# Screening crystals that contain zinc for one particular band gap

The task is to find, among 11 crystals that contain zinc, one with a band gap of 1.091 eV, give or take 0.070 eV. Each candidate is calculated in turn with LDA+U in Quantum ESPRESSO. A separate method, PBEsol, was used to relax the structures first.

The mean atomic mass of each candidate is known in advance, as the table shows:

```
candidate           mean atomic mass (u)
MgZnCdO3 (P1)                      41.68
Zn2GaPN4 (I-4)                     35.94
ZnCr2O4 (I4_1/amd)                 33.34
ZnF2 (rutile)                      34.46
Zn2InPN4 (I-4)                     41.57
ScZn2PN4 (I-4)                     32.84
ZnCdSe2 (P6_3mc)                   83.93
MgZnCdO3 (Cm)                      41.68
Zn3SeS2 (Imm2)                     56.54
Zn4CdSe3S2 (I-4m2)                 67.50
MgV2ZnO6 (Amm2)                    28.76
```

Among crystals that contain zinc, a higher mean atomic mass usually goes with a smaller band gap. The search uses this as a guide.

1. The first calculation is for Zn3SeS2. It yields 1.659 eV.
2. This is above the target. A candidate with a higher mean atomic mass should help, and Zn4CdSe3S2 has one, at 67.50 u. Its result is 1.130 eV.

The result falls within the tolerance. This is the crystal the search set out to find.